From a pool of 15 crystals of space group R3m that contain sulfur, one candidate at a time is calculated with LAK in VASP 6.6.1, with the goal of finding a band gap of 1.56 eV to within 0.10 eV. The crystal structures had previously been relaxed with PBEsol.

The candidates and their known values of the mean atomic mass are given in the following table.

| candidate | mean atomic mass (u) |
|---|---|
| Pb5Te2Se2S | 148.1 |
| CrAgS2 | 56.0 |
| Zn4CdS5 | 53.4 |
| Ge5Te2Se2S | 80.8 |
| Cd2SeS | 84.0 |
| Zn5CdS6 | 52.6 |
| Cd5SeS4 | 76.9 |
| Pb2TeS | 143.5 |
| Zn5SeS4 | 53.4 |
| Zn3Hg2SeS4 | 80.5 |
| Hg5SeS4 | 121.0 |
| Zn4HgSe2S3 | 71.6 |
| Mg2Zn3SeS4 | 45.2 |
| Cd5Te2SeS2 | 96.0 |
| Mg5SeS4 | 32.9 |

Earlier results for crystals of space group R3m that contain sulfur indicate that those with a higher mean atomic mass mostly have a smaller band gap, and this trend guides the choice of candidates. For the first candidate, Mg2Zn3SeS4, the calculated band gap is 2.77 eV. The result is above the target, so Cd2SeS, with a higher mean atomic mass of 84.0 u, is calculated next and gives 1.52 eV. This crystal therefore meets the criterion of 1.56 eV, and the search concludes after two runs.